# Searching crystals of space group R-3m for a target elastic constant C13

Find one of 9 crystals of space group R-3m whose elastic constant C13 is 21.4 GPa, within 4.0 GPa. You compute the candidates one after another using PBEsol in VASP.

Earlier calculations give the mean nearest-neighbour distance for every candidate. We collect these values in the following table.

| candidate | mean nearest-neighbour distance (Å) |
|---|---|
| RbBiS2 | 2.9507 |
| Cu7AgO4 | 1.8504 |
| NaBiS2 | 2.8409 |
| YInN2 | 2.3735 |
| InBiTe2 | 3.1698 |
| Lu2C | 2.3831 |
| Sr2PBr | 3.0592 |
| ZrVN2 | 2.1364 |
| KBiS2 | 2.9163 |

Among crystals of space group R-3m, those with a larger mean nearest-neighbour distance mostly have a lower elastic constant C13 in earlier results, and this guides our choice.

YInN2 comes first, with an elastic constant C13 of 94.2 GPa.

Too high, so you choose KBiS2, whose mean nearest-neighbour distance is larger at 2.9163 Å. The calculation gives 26.8 GPa.

From a linear estimate, the target sits at a mean nearest-neighbour distance of about 2.9598 Å. RbBiS2, with 2.9507 Å, is the nearest candidate left and gives 27.7 GPa.

RbBiS2 goes against the rule of thumb and takes the value further from the target. Clearly the mean nearest-neighbour distance alone does not decide, and you carry on. To bring the value down, you take Sr2PBr, with a larger mean nearest-neighbour distance (3.0592 Å), and obtain 19.9 GPa.

That matches the target of 21.4 GPa, and the search ends after four runs.